## Screening crystals that contain boron for a desired density of states near the Fermi level

This section searches 8 crystals that contain boron for one whose density of states near the Fermi level equals 0.319 states/eV per atom, allowing a deviation of 0.010 states/eV per atom. Each candidate is calculated separately in Quantum ESPRESSO with TPSS. Structural relaxation had been carried out beforehand with PBEsol, and the resulting structures were used without further change. Values of the mean atomic mass, available beforehand for every candidate, are collected in the table below.

| candidate | structure | mean atomic mass (u) |
|---|---|---|
| FeNiB2 | Amm2 | 34.04 |
| BaBC7 | Amm2 | 25.80 |
| Fe3PtB2 | Fmm2 | 64.04 |
| FeNiB | Ima2 | 41.78 |
| Fe3NiB2 | Fmm2 | 41.31 |
| Li3Hf2Ir3B | R3m | 107.25 |
| Li3Zr2Ir3B | R3m | 87.86 |
| FeCoB2 | Pmc2_1 | 34.10 |

The choice of candidates draws on earlier results for crystals that contain boron, which indicate that a higher mean atomic mass mostly goes together with a higher density of states near the Fermi level. The calculation for Fe3PtB2, taken first, gives 0.465 states/eV per atom. To lower the result, a candidate with a lower mean atomic mass is selected, namely FeCoB2 (34.10 u). It yields 0.442 states/eV per atom. Since the result exceeds the target, the next candidate is chosen with a lower mean atomic mass. This is BaBC7, with a mean atomic mass of 25.80 u, and its calculation yields 0.214 states/eV per atom. A straight line through the last two results places the target at a mean atomic mass of about 29.62 u. Of the remaining candidates, FeNiB2 comes nearest, with 34.04 u, and it gives 0.312 states/eV per atom. With this result, the crystal sought has been found, the target of 0.319 states/eV per atom having been met after four runs.